Finding the pressure at which Rb2S (antifluorite) reaches a wanted longitudinal speed of sound

For Rb2S (antifluorite), we ask which pressure gives a longitudinal speed of sound of 3.19 km/s, with a tolerance of 0.06 km/s, and answer it with PBEsol runs in Quantum ESPRESSO 7.5. Runs can be performed at 0, 2, 4, 6 and 8 GPa, but not at any intermediate setting.

A first run at 2 GPa gives 3.36 km/s. This is too high, and one run does not show which way to go, so we try 6 GPa, which gives 3.68 km/s. The last two runs suggest, on a straight line, a setting of about -0.1 GPa. We use 0 GPa and get 3.08 km/s. Between the neighbouring settings 0 GPa and 2 GPa the result passes through 3.19 km/s, yet neither run falls within the tolerance. Of the two, 0 GPa is closer, giving 3.08 km/s. Interpolating linearly, we expect the target at roughly 0.8 GPa.